This search covers 11 crystals of three elements. The target is a mean nearest-neighbour distance of 2.396 Å, within 0.050 Å. We run rSCAN in VASP 6.6.1 for one candidate at a time. For every candidate, the mean atomic mass is known in advance. Here it is.

```
candidate         structure  mean atomic mass (u)
BaHgBi                P-6m2                182.30
HgPbTe2                R-3m                165.75
GaAlN2               Pmc2_1                 31.18
RbCdBr3    cubic perovskite                 87.52
NaSnSb               P6_3mc                 87.82
TaFeBi         half-Heusler                148.59
KLaS2                  R-3m                 60.53
CdPt3O6                Cmmm                 79.36
HgPbS2                 R-3m                117.98
AlInBi2                P3m1                139.94
Sn3PbTe4              Pm-3m                134.22
```

Which candidate comes next? For crystals of three elements, earlier results help. A higher mean atomic mass there mostly means a larger mean nearest-neighbour distance.

For NaSnSb, the first candidate, the mean nearest-neighbour distance is 3.031 Å. The result is too high. Next comes a crystal with a lower mean atomic mass. We take GaAlN2 (31.18 u) and get 1.900 Å. A linear estimate from the last two results gives a mean atomic mass of about 56.02 u. Among the crystals left, KLaS2 is nearest, at 60.53 u. It gives 2.997 Å. Result of the search: none. The wanted crystal should have a mean atomic mass above 31.18 u and below 60.53 u. This follows from the search rule and the results so far. But no candidate we have not yet tried is in that range. The closest we got was 1.900 Å, for GaAlN2.